## The share of Br replaced by Cl at which CsScBr3 (cubic perovskite) reaches a target density

The aim is to find the share of Br replaced by Cl at which the density of CsScBr3 (cubic perovskite) reaches 3.9 g/cm³, to within 0.1 g/cm³. This is determined from calculations with PBEsol in VASP 6.6.1. Results can only be obtained for 0, 33.3, 66.7 and 100 %.

Starting at 100 %, the result is 3.6 g/cm³. A value below the target from the first run, taken at an end of the range, leaves only one direction open. Next in that direction is 33.3 %, with a result of 4.2 g/cm³.

A linear estimate from the last two runs puts the target at roughly 67 %. The closest setting available is 66.7 %, and it gives 3.9 g/cm³. That is close enough to the target of 3.9 g/cm³, and the search stops after three runs.